The maximum zone-centre phonon frequency without LO shift of GaCuSe2 (I-42d) versus the biaxial strain in the (110) plane, and where it meets the target

Here the goal is a maximum zone-centre phonon frequency without LO shift of 237.3 cm⁻¹ for GaCuSe2 (I-42d), within 0.5 cm⁻¹, and the setting to vary is biaxial strain in the (110) plane. All runs use PBEsol in the unnamed plane-wave code. Keep in mind that calculations could only be done for 0, +0.75, +1.5 and +2.25 %.

Starting at +2.25 %, the result is 234.2 cm⁻¹.

With the first run at the end of the range already too low, the search could only move one way. Running +1.5 % gave 237.4 cm⁻¹.

That matches 237.3 cm⁻¹ within tolerance, so the search is done.

Exactly 237.3 cm⁻¹ would fall at about +1.523 %, interpolated between the runs.